A crystal with a chosen band gap, picked from crystals that contain aluminium

Question: which of 12 crystals that contain aluminium has a band gap of 2.304 eV, within 0.100 eV? The band gap is calculated with rev-vdW-DF2 in CP2K 2026.2, one candidate at a time. Structures were relaxed with PBE before these calculations. The mean atomic mass of each candidate is already known:

```
candidate     structure  mean atomic mass (u)
Al3GaAs3N            Cm                 48.68
SrAl4            I4/mmm                 39.11
ScAl3Ga2B2N8         Cm                 24.94
Al2InSb3           P3m1                 89.01
Al2InN3            Immm                 35.13
Hf4AlGeC2         P-6m2                104.70
AlInAs2           F-43m                 72.91
AlBN2               R3m                 16.45
Sc2AlBN4             Cm                 22.97
HfAl4C4           P-3m1                 37.16
AlGa2BN4             Cm                 29.16
Al4As3N           I-42m                 43.34
```

For crystals that contain aluminium, earlier results indicate that the band gap is mostly smaller where the mean atomic mass is higher. The search uses this to decide which candidate to try.

ScAl3Ga2B2N8 is calculated first. It gives 3.130 eV.

Too high, so the search moves to a higher mean atomic mass. Al4As3N has 43.34 u and gives 0.707 eV.

A linear estimate from the last two results gives a mean atomic mass of about 31.21 u. The nearest candidate left is AlGa2BN4 (29.16 u). Result: 2.643 eV.

The last two results, joined by a straight line, point to a mean atomic mass of about 31.64 u. Al2InN3, at 35.13 u, is the closest left. It gives 2.306 eV.

That matches 2.304 eV. Search done after four runs.